Calculations with PET-MAD-S 1.6, run in UPET 0.3.1, are used to locate the biaxial strain in the (0001) plane at which the volume per atom of AlGa5P2N4 (P3m1) comes to 13.39 Å³, with a tolerance of 0.06 Å³. Calculations are available at -4.5, -3, -1.5 and 0 % and at no other settings.

The first run, at 0 %, gives 13.83 Å³. So far the result is too high. It is known that stretching a crystal usually gives it more volume, and this points the search toward −3 %. The value there is 13.26 Å³. The runs at −3 % and 0 % fall on either side of the target. Accordingly, the next run is placed at −1.5 %, and it yields 13.55 Å³. No available setting meets the target of 13.39 Å³ within the tolerance. It lies between the results for −3 % and −1.5 %, which are neighbours, and the nearer one is −3 %, giving 13.26 Å³. Joining the two results by a straight line gives about −2.3 %.